We now use GPAW 26.7.0 and r2SCAN to find out at what pressure the lattice parameter a of CdF2 (fluorite) comes to 5.360 Å, allowing a tolerance of 0.003 Å. Runs are possible at 0, 1.5, 3 and 4.5 GPa, and at no other settings in between or beyond these.

At 0 GPa, the first run comes out at 5.385 Å. So far the value is too high. Since pressure usually shortens the lattice parameters, the next setting to try is 1.5 GPa, which gives 5.362 Å. That falls within the tolerance, and the search is complete.